The question here is which of 10 crystals of space group R-3 has a minimum direct gap of 1.7 eV, within 0.2 eV. We calculate the minimum direct gap for one candidate at a time with r2SCAN in the unnamed plane-wave code. We start from the formation energy of the candidates, which earlier calculations have already provided.

```
candidate	formation energy (eV/atom)
RbSbF6	-2.789
GaInF6	-2.859
La2MgGeO6	-3.118
ZrMoH2O6	-1.912
AlGaO3	-2.686
MgNiO3	-1.744
ZnGeO3	-1.755
MgSnSe3	-0.775
La2AlInO6	-3.165
CsAsF6	-2.669
```

To choose among the candidates, we lean on earlier results for crystals of space group R-3. In those, a higher formation energy mostly came with a smaller minimum direct gap.

The first candidate is ZnGeO3, and its minimum direct gap comes out as 3.4 eV.

To bring the value down, we choose a crystal with a higher formation energy, namely MgSnSe3 (−0.775 eV/atom). The result is 0.8 eV.

That is too low. The next candidate, MgNiO3, has a lower formation energy (−1.744 eV/atom) and gives 1.7 eV.

This is close enough to the target of 1.7 eV, so the search ends with this crystal after three runs.